Among 11 crystals that contain nitrogen, we look for one whose volume per atom is 12.4 Å³, to within 0.2 Å³. Each candidate is calculated separately with MACE-MPA-0+D3(BJ), using MACE 0.3.16.

We already know the mean atomic mass of each crystal, and the table gives these values.

```
candidate	structure	mean atomic mass (u)
SiGeSnN4	P2_1/m	39.4
Hf3Si3N8	P-6	52.3
AlB3AsN3	Pmm2	22.0
YSc2In2N5	Immm	47.8
ZrIN	Pmmn	77.4
La3Sc2N5	C2/m	57.7
AlGa2P2N	P3m1	40.4
MgGe2SnN4	Cm	43.0
YSc2N3	Immm	36.8
GaAlN2	Pmn2_1	31.2
Sc3InN4	Pmmm	38.2
```

Among crystals that contain nitrogen, a higher mean atomic mass has mostly gone together with a larger volume per atom in earlier results. This helps us decide which candidate to try next. For GaAlN2, the first crystal we calculate, the volume per atom is 10.9 Å³. That lies below the target, so we look for a higher mean atomic mass. The choice is YSc2N3, whose mean atomic mass is 36.8 u, and the result is 12.4 Å³. The result lies within the tolerance, which makes this the crystal sought. No further candidates need to be checked.